**Search over pressure for a target volume per atom in AuCl3 (P2_1/c)**

This section describes a search for the pressure that brings the volume per atom of AuCl3 (P2_1/c) to 23.27 Å³, within a tolerance of 0.30 Å³. All runs used rev-vdW-DF2 in Quantum ESPRESSO 7.5. Only the settings 0, 2, 4 and 8 GPa are accessible in these calculations.

At 8 GPa, the first calculation yields 20.11 Å³. Our value is too low. We know that pressure lowers the volume per atom, so the next setting to try is 4 GPa, and it yields 21.92 Å³. This moved toward the target but fell short of it. Going further, to 2 GPa, gives 23.43 Å³. That result lies within the tolerance, so the search stops after three runs.

To make the procedure easier to follow, the runs described above are listed here in the order they were made.

```
pressure (GPa)	volume per atom (Å³)
8	20.11
4	21.92
2	23.43
```